Calculations with PBEsol, performed with the unnamed code, are used to establish at which uniaxial strain along z the volume per atom of PtTe2 (P-3m1) comes to 22.46 Å³ within 0.04 Å³. The settings open to calculation are restricted to -3, -2.5, -2, -1, -0.5, 0, +0.5, +1, +1.5 and +3 %.

The search is begun at 0 %, where 23.01 Å³ is obtained. Because the current result is too high and stretching a crystal usually gives it more volume, the search proceeds to -2 %. The value found there is 22.55 Å³.

From a straight line through the two most recent results, the target is expected at about -2.39 %. At -2.5 %, the closest setting available, 22.44 Å³ is obtained. This is within the tolerance, and the search ends.

The following table records all of the runs described above, in chronological order.

```
strain (%)	volume per atom (Å³)
0	23.01
-2	22.55
-2.5	22.44
```